Which of 10 crystals of 5 elements has a formation energy of -2.2703 eV/atom, within 0.0900 eV/atom? Candidates are calculated one by one, using SevenNet-l3i5 in SevenNet 0.13.0.

Earlier calculations give the following values of volume per atom for the candidates.

\begin{tabular}{lr}
\hline
candidate & volume per atom (Å³) \\
\hline
TaWMo2As2P2 (Pmm2) & 15.8 \\
Na6Te2ClO8F (Fm-3m) & 17.8 \\
SrZrTiSnO6 (F-43m) & 13.5 \\
LaScAlBiO6 (I-4) & 12.2 \\
BaTeCNCl (P2\_1/m) & 28.4 \\
Li4Ti2SiSnO10 (P-4m2) & 11.4 \\
Cd4SiGe3As4P4 (P1) & 24.4 \\
La2HSeSF (P3m1) & 19.8 \\
Al3Ga5Te2Se2S4 (P1) & 27.1 \\
BaTiSnPbO6 (Ama2) & 15.7 \\
\hline
\end{tabular}

Among crystals of 5 elements, a larger volume per atom has generally gone with a higher formation energy in earlier results, and the search is steered accordingly. We began with Al3Ga5Te2Se2S4, which gives -0.5499 eV/atom. The value exceeds the target. We therefore moved to TaWMo2As2P2, whose volume per atom is smaller at 15.8 Å³, and obtained -0.4935 eV/atom. TaWMo2As2P2 went the wrong way, against the expected trend. Evidently the volume per atom does not decide the matter alone. Being too high, this points towards a smaller volume per atom. The candidate Li4Ti2SiSnO10, with a volume per atom of 11.4 Å³, gives -2.4461 eV/atom. From the last two results, a linear estimate puts the target at a volume per atom of roughly 11.8 Å³. Among those left, LaScAlBiO6 is nearest with 12.2 Å³. It yielded -2.7679 eV/atom. LaScAlBiO6 departs from the rule of thumb, its result lying further from the target, so the volume per atom alone is an imperfect guide. Next comes BaTiSnPbO6, chosen for its larger volume per atom of 15.7 Å³ because the last result was too low, and it yields -2.2173 eV/atom. That identifies the crystal sought. The search is complete after five runs.